The aim here is to identify, among 14 crystals that contain mercury, a crystal whose volume per atom equals 22.97 Å³ within 0.50 Å³. Candidates are calculated one after another with r2SCAN in VASP.

The table below gives the mean atomic mass of every candidate, which is known in advance.

| candidate | structure | mean atomic mass (u) |
|---|---|---|
| Zn7Hg2Te6S3 | Cm | 95.59 |
| MnHgSi | half-Heusler | 94.54 |
| Hg5TeSe2S2 | I-4m2 | 135.26 |
| MgHgTe2 | P3m1 | 120.02 |
| Cd2HgSe3 | I-4m2 | 110.39 |
| CdHgSeS | R3m | 106.01 |
| Hg2Ge2N3Cl3 | R3 | 69.48 |
| NaAlHg2S4 | I-42m | 72.42 |
| HgCdSe2 | Pmn2_1 | 117.74 |
| Cu2HgPbS4 | I-42m | 82.89 |
| AgHgO | P4/mmm | 108.15 |
| CuHgSeS | P3m1 | 93.79 |
| BaHgGeSe4 | Ama2 | 103.78 |
| CdHgS2 | P-4m2 | 94.28 |

In earlier results for crystals that contain mercury, the mean atomic mass and the volume per atom mostly rise together, those with a higher mean atomic mass having a larger volume per atom. This serves as a guide to the choice.

The first candidate is Cu2HgPbS4, for which the volume per atom comes out as 22.21 Å³. This result is too low, so a crystal with a higher mean atomic mass is taken next: CuHgSeS, with a mean atomic mass of 93.79 u. It gives 22.88 Å³. This crystal thus satisfies the criterion, and the search ends here.